We search among 10 crystals that contain sulfur for one with a density of 6.30 g/cm³ within 0.10 g/cm³, computing one candidate after the other with PET-OMat-S in UPET 0.3.1.

For each candidate, the mean atomic mass is already known:

| candidate | structure | mean atomic mass (u) |
|---|---|---|
| FeCo8Se4S4 | I4/mmm | 57.14 |
| GaInCu2S4 | I-4 | 54.98 |
| CaMo6S8 | R-3 | 58.15 |
| Cd3SnS4 | Cmmm | 73.02 |
| Al2AgAuS4 | P3m1 | 60.88 |
| Ga2CdS4 | I-4 | 54.30 |
| Au8SO3 | P-42m | 137.98 |
| GaAuTeS | Pm | 106.59 |
| ScS | NiAs type | 38.51 |
| MgTiBi2S6 | R3 | 68.25 |

Among crystals that contain sulfur, a higher mean atomic mass mostly goes with a higher density, according to earlier results. This guides our choice of candidates.

CaMo6S8 comes first. Its density is 5.16 g/cm³.

That is too low, so we take a crystal with a higher mean atomic mass: Cd3SnS4, with 73.02 u. It gives 5.55 g/cm³.

A straight line through the last two results places the target at a mean atomic mass of about 101.62 u. Among the remaining candidates, GaAuTeS comes nearest, with 106.59 u, and gives 6.21 g/cm³.

That matches the target 6.30 g/cm³ within the tolerance, and the search stops at this crystal after three runs.